**Pressure as a means of fixing the lattice parameter a of H3C3S (P2_1/c)**

Aim: to find the pressure at which the lattice parameter a of H3C3S (P2_1/c) reaches 6.06 Å, within 0.03 Å. Method: r2SCAN+D3(BJ) calculations in the unnamed plane-wave code. No setting other than 0, 2, 4, 6 and 8 GPa can be used in the runs.

Starting at 0 GPa, the calculation yields 6.28 Å.

The current result is too high. It is known that pressure usually shortens the lattice parameters, so the search moves to 4 GPa, where the value is 5.90 Å.

Drawing a straight line through the two latest results puts the target near 2.3 GPa, so the next run is at 2 GPa. It gives 6.04 Å.

This is within the tolerance, and the search ends.